I want to know at which biaxial strain in its plane the electron affinity of WS2 (single layer) comes to 4.101 eV, within 0.030 eV. To find out, I run PBE calculations in GPAW. The settings at which I am able to carry out runs are 0, +1, +2 and +3 %.

A run at 0 % comes first, and it yields 3.907 eV. My first run used a setting at the end of the range, and its value came out too low. Only settings on one side remain, so I try +2 % next, which gives 4.257 eV.

Fitting a straight line through the two latest runs, I estimate +1.1 %. At +1 %, the closest setting available, the value is 4.086 eV. The result is close enough to the target, so I end the search after three runs.